The task is to find the pressure at which Ba2TaBiO6 (R-3) has a band gap of 4.178 eV, allowing a deviation of 0.030 eV. To do so, we perform calculations with DSH in VASP 6.6.1. The crystal structures used here had previously been relaxed with r2SCAN. Only the settings 0, 5, 10, 15 and 20 GPa are available for the calculations.

We begin at 0 GPa and obtain 4.331 eV. Since the first run sat at the edge of the available settings and its value was too high, the remaining settings all lie on one side. Of these, 5 GPa is tried next and gives 4.198 eV. With this result the target is met within the tolerance. In total the search required two runs.